## Reaching a target uniaxial stress in Nb2O5 (C2/c) by adjusting the strain along [010] under uniaxial stress

The target is a uniaxial stress of -1.0 GPa for Nb2O5 (C2/c), with a tolerance of 0.2 GPa. Runs with PET-OMat-S+D3(BJ) in UPET 0.3.1 are made at different values of the strain along [010] under uniaxial stress until it is met. Runs can be carried out at -1.6, -0.8, +0.8 and +1.6 %, and at no other setting.

The first setting tried is +0.8 %. It gives 1.2 GPa. The value so far is too high. It is known that more stretching needs more tensile stress. The next run therefore uses -1.6 %, which gives -2.2 GPa.

The last two runs define a straight line that meets the target at roughly -0.75 %. The setting -0.8 % lies closest to this. It gives -1.1 GPa. This lies within the tolerance of the target, and the search ends.